# Screening crystals of space group R-3m that contain carbon for a given longitudinal speed of sound

Which of 13 crystals of space group R-3m that contain carbon has a longitudinal speed of sound of 7.27 km/s, within 0.20 km/s? The longitudinal speed of sound is calculated with PET-OMAD-S in UPET, one candidate at a time. Each candidate has a mean nearest-neighbour distance from earlier calculations. These are listed below.

```
candidate	mean nearest-neighbour distance (Å)
Nb2V2WC5	2.1355
SiC	1.7440
HfTaC2	2.2441
ZnB12C2	1.6708
ZrTaC2	2.2512
Hf4TaC5	2.2756
Zr2Ti2C3N	2.2109
Hf5Al2C3	2.3927
Hf5C2N3	2.2570
Ga4C3	2.0087
Zr5C2N3	2.2881
TiTaC2	2.1772
TaNbCN	2.1813
```

Among crystals of space group R-3m that contain carbon, a larger mean nearest-neighbour distance has mostly gone with a lower longitudinal speed of sound in earlier results. The search uses this as a guide.

For HfTaC2, the first candidate, the longitudinal speed of sound is 5.99 km/s.

This is too low, so the next candidate has a smaller mean nearest-neighbour distance: Nb2V2WC5, with 2.1355 Å. It gives 7.52 km/s.

The last two results define a straight line that reaches the target at a mean nearest-neighbour distance of about 2.1532 Å. The next candidate, TiTaC2 (2.1772 Å), gives 6.90 km/s.

No match was found in this search. Based on the computed values and the rule used to pick candidates, the crystal sought should have its mean nearest-neighbour distance between 2.1355 Å and 2.1772 Å. The untried candidates all lie outside this range. Nb2V2WC5 came closest, with 7.52 km/s.